Search over strain along [110] under uniaxial stress for a target volume per atom in NaSbF6 (Fm-3m)

At which strain along [110] under uniaxial stress does the volume per atom of NaSbF6 (Fm-3m) come to 18.74 Å³, within 0.01 Å³? Calculations with PBEsol in Quantum ESPRESSO give the answer. Results can be looked up for the settings -0.8, 0, +0.8 and +1.6 %, but not for any intermediate setting.

A first calculation at 0 % yields 18.70 Å³. The value so far is too low. Since stretching a crystal usually gives it more volume, the next run moves to +0.8 %, which gives 18.74 Å³. This is within the tolerance, so the search stops here.